Setting the volume per atom of HfSe2 (CdI2 type) by adjusting the biaxial strain in the (0001) plane

Target: a volume per atom of 23.134 Å³ for HfSe2 (CdI2 type), within 0.090 Å³. The biaxial strain in the (0001) plane is varied in optB86b-vdW runs with VASP. We can run at -4.5, -3, -1.5 and 0 % only.

At -3 %, the first run gives 23.676 Å³.

The current result is too high. This points to -4.5 %, because stretching a crystal usually gives it more volume, and the run at -4.5 % gives 23.122 Å³.

This meets the target of 23.134 Å³ within tolerance, and no further runs are needed.